Calculations with MACE-MPA-0 in MACE 0.3.16 are used to establish the biaxial strain in the (0001) plane that gives Ir3RuO8 (R-3) a density of 11.315 g/cm³, to within 0.020 g/cm³. Runs are limited to the following settings: -2.4, -1.6, -0.8 and 0 %.

The first run, at -1.6 %, gives 11.197 g/cm³. So far the value is too low. It is known that stretching a crystal usually lowers its density, and the search is therefore moved to -2.4 %, where 11.304 g/cm³ results. With this result inside the tolerance, the search is complete after two runs.